Calculations with HSE06@PBE in GPAW are used to find, among 13 crystals that contain gallium, one whose band gap equals 1.89 eV within 0.05 eV. One candidate is calculated at a time. Structural relaxation was carried out separately, with r2SCAN+D3(BJ), before the properties were computed. For every candidate, the mean atomic mass is available in advance, as shown here.

| candidate | structure | mean atomic mass (u) |
|---|---|---|
| GaInS2 | P6_3mc | 62.17 |
| GaIn3Te2S2 | P3m1 | 91.69 |
| Ga3Te2S | C2/m | 82.74 |
| GaIn3Te4 | P3m1 | 115.57 |
| GaInTe2 | P6_3mc | 109.94 |
| Ga6In2Te3Se5 | P3m1 | 89.10 |
| Ga8Te3Se3S2 | Pm | 77.60 |
| GaB3PN3 | Pmm2 | 21.89 |
| GaInS2 | P-3m1 | 62.17 |
| GaIn3Se3S | Pm | 85.39 |
| GaInSe2 | Cm | 85.62 |
| Ga3In5Se5S3 | Pm | 79.64 |
| Ga4In2Se3S3 | Cm | 70.14 |

In earlier results for crystals that contain gallium, the band gap was mostly smaller when the mean atomic mass was higher. This tendency is used to select among the candidates.

For GaB3PN3, the first crystal calculated, the band gap is 2.61 eV.

To bring the result down, a crystal with a higher mean atomic mass is chosen, namely GaInS2 (P6_3mc) at 62.17 u, and it yields 1.86 eV.

The search therefore ends with this crystal, having required two runs in total.